One at a time, 12 crystals of two elements are calculated with PBE+SOC in the unnamed plane-wave code until one has a band gap of 2.1 eV, within 0.1 eV.

Each candidate's mean atomic mass is known beforehand. The values are as follows.

\begin{tabular}{lrr}
\hline
candidate & structure & mean atomic mass (u) \\
\hline
CuI & zinc blende & 95 \\
MgSe & rock salt & 52 \\
AlSb & zinc blende & 74 \\
Rb2S & antifluorite & 68 \\
GaSb & zinc blende & 96 \\
BAs & zinc blende & 43 \\
BaTe & rock salt & 132 \\
CdS & wurtzite & 72 \\
KBr & rock salt & 60 \\
GaAs & Imm2 & 72 \\
MnO2 & CdI2 type & 29 \\
CdSe & rock salt & 96 \\
\hline
\end{tabular}

Among crystals of two elements, a higher mean atomic mass has mostly gone with a smaller band gap in earlier results. The search uses this as a guide, within crystals of two elements.

First candidate: BaTe. It gives 1.4 eV. That is too low, so next comes a crystal with a lower mean atomic mass: GaSb, at 96 u. It gives 0.0 eV. The result for GaSb moved away from the target, against the rule of thumb. So mean atomic mass is not all that counts. The search continues. Since the value is too low, BAs is chosen for its lower mean atomic mass of 43 u. Its result is 1.1 eV. Since the value is too low, MnO2 is chosen for its lower mean atomic mass of 29 u. Its result is 2.1 eV. That result meets the target of 2.1 eV, and the search stops after four runs.